A minimum direct gap of 2.28 eV, within 0.01 eV, is targeted for Zn5Te4Se (Cm) by varying the strain along [001] under uniaxial stress. All runs were made in VASP 6.6.1 with G0W0@r2SCAN. Structural relaxation was done separately with r2SCAN, and the relaxed structures were used as input. Only a fixed set of settings can be used for the runs, namely 0, +1, +2 and +3 %.

Starting at 0 %, the result is 2.34 eV. The first run was made at an extreme of the available settings, and its result was too high. Only settings on one side therefore remain, so +2 % was tried next. This gave 2.22 eV. The linear estimate based on the last two points is about +1.0 %. Since +1 % is the nearest setting that can be used, it was run next and yields 2.29 eV. This falls within the tolerance, so the search is complete after three runs.